### Which of the crystals of three elements has the wanted formation energy?

We search 15 crystals of three elements for a formation energy of -1.584 eV/atom, within 0.100 eV/atom, calculating one candidate at a time with PBE+U in VASP.

The next table collects the volume per atom for each candidate, as found in earlier calculations.

| candidate | volume per atom (Å³) |
|---|---|
| Ca4Ni6O13 (Fmm2) | 15.9 |
| Li4EuPt (Pmma) | 20.7 |
| LaEuAu7 (R-3m) | 22.2 |
| Cr3SnO7 (P2_1/m) | 11.5 |
| Eu3Pd4As4 (Pmmm) | 21.8 |
| Gd6AuPd7 (R-3) | 21.9 |
| MnCu2F6 (P2_1/c) | 12.5 |
| Cr2Ag5O6 (P-31m) | 13.0 |
| Li2Eu2Fe15 (R-3m) | 13.9 |
| CdFe4O7 (C2/c) | 14.4 |
| Gd3RuO7 (Cmcm) | 13.4 |
| Rb4Cr5O12 (P1) | 15.3 |
| MnCrF5 (C2/c) | 13.7 |
| ZrMn2O4 (P4_322) | 13.2 |
| MnSi2O5 (C2/c) | 10.1 |

Among crystals of three elements, a larger volume per atom mostly goes with a higher formation energy, according to earlier results. This guides our next pick.

The first candidate is Eu3Pd4As4. It gives -0.899 eV/atom. The value is too high. Next comes Li4EuPt, whose volume per atom of 20.7 Å³ is smaller, and it gives -0.297 eV/atom. Li4EuPt goes the wrong way. The rule of thumb fails here, and other factors besides the volume per atom matter. We need a lower value, so we choose Ca4Ni6O13, with a smaller volume per atom of 15.9 Å³. Its result is -1.654 eV/atom. With this crystal the search is complete after three runs, since it is the one we are looking for.